It is to be determined at which biaxial strain in the (0001) plane the strain normal to the plane of CdSe (wurtzite) is -1.1 %, with a tolerance of 0.2 %. PBE calculations in CP2K 2026.2 are used for this. Runs are possible at -2.4, -1.2, +1.2 and +2.4 % and at no other settings.

A first run was made at +2.4 %, giving -2.0 %. The value obtained so far is too low. Since a crystal that is stretched in a plane usually gets thinner across it, the next run is made with -1.2 %, which gives 1.0 %. A straight line through the last two runs reaches the target at about +1.3 %. The nearest available setting, +1.2 %, was run next and gave -1.0 %. As the target is reached within the tolerance, the search is stopped. Three runs were made in all.